The question is which share of I replaced by Br brings the volume per atom of CsRbSnI6 (F-43m) to 40.129 Å³, within 0.400 Å³. Calculations with PBEsol in VASP answer it. Runs are possible only at 0, 33.3, 66.7, 83.3 and 100 %.

Starting at 100 % yields 34.195 Å³. The first setting lay at the edge of the range. The resulting value was too low. The search could only continue in one direction. It continued with 66.7 %. The value there is 37.211 Å³.

The linear estimate from the last two runs is about 34 %. The closest setting on offer is 33.3 %. The result is 39.952 Å³. The value falls inside the tolerance. The search took three runs in all.

The table lists every run described above, in the order made.

| share replaced (%) | volume per atom (Å³) |
|---|---|
| 100 | 34.195 |
| 66.7 | 37.211 |
| 33.3 | 39.952 |